**On the biaxial strain in its plane required for a given work function of NiO (single layer)**

The aim is to find the biaxial strain in its plane at which the work function of NiO (single layer) equals 4.885 eV, within a tolerance of 0.008 eV. The calculations use PBEsol in Quantum ESPRESSO. The set of settings at which calculations were possible is limited to -1.5, -0.75, 0, +0.75 and +1.5 %.

Calculated at +1.5 %, the value is 5.018 eV.

A value that is too high at an extreme setting leaves only one direction open. Accordingly, 0 % was examined next, and it gave 4.928 eV.

Drawing a straight line through the two most recent results suggests about −0.72 %. The run is therefore made at −0.75 %, the nearest available setting, and yields 4.888 eV.

Since this agrees with the target of 4.885 eV to within the tolerance, the search concludes after three runs.

A summary of all runs, in the sequence in which they were made, is provided below.

```
strain (%)  work function (eV)
1.5                      5.018
0                        4.928
−0.75                    4.888
```